Search among point defects in crystals that contain indium for a target change in volume per atom

This entry searches 11 point defects in crystals that contain indium for a change in volume per atom of 2.12 % within 0.10 %. Each candidate is calculated in turn with PBE in GPAW. For each candidate, the distance to the site's neighbours is known from earlier calculations:

| candidate | crystal structure | defect | mean distance to neighbours (Å) |
|---|---|---|---|
| Ga2In2SeS3 | Pm | Pb-doped, cell of 32 atoms | 2.7868 |
| Al2InAs3 | P3m1 | Pb-doped, −1% biaxial strain in the (0001) plane, cell of 24 atoms | 2.7570 |
| AlGa2InSb4 | P3m1 | As-doped, cell of 32 atoms | 2.5732 |
| Al2Ga3InAs6 | P3m1 | Cd-doped, cell of 48 atoms | 2.6146 |
| Al3InAs3P | R3m | S-doped, cell of 48 atoms | 2.4897 |
| ZnIn2Se4 | I-42m | 10% Si | 2.3394 |
| Al2In3As3P2 | R3m | Pb-doped, cell of 30 atoms | 2.7333 |
| In4As3P | P-43m | Se-doped, cell of 32 atoms | 2.7962 |
| Ga3In3SbAs5 | Cm | Si-doped, cell of 36 atoms | 2.5024 |
| GaIn2As3 | P3m1 | 5.56% Te | 2.9064 |
| InH2F | P4/mmm | Cd-doped, cell of 32 atoms | 1.9078 |

Within point defects in crystals that contain indium, earlier data link a larger distance to the site's neighbours with a larger change in volume per atom in most cases. This guides the choice, and the rule is not applied beyond point defects in crystals that contain indium.

The first candidate is ZnIn2Se4 with 10% Si, with a change in volume per atom of -0.65 %. The result falls short of the target. Next is GaIn2As3 with 5.56% Te, whose distance to the site's neighbours is larger at 2.9064 Å, and it gives 2.17 %. The value lies within the tolerance, so this crystal is the answer to the search.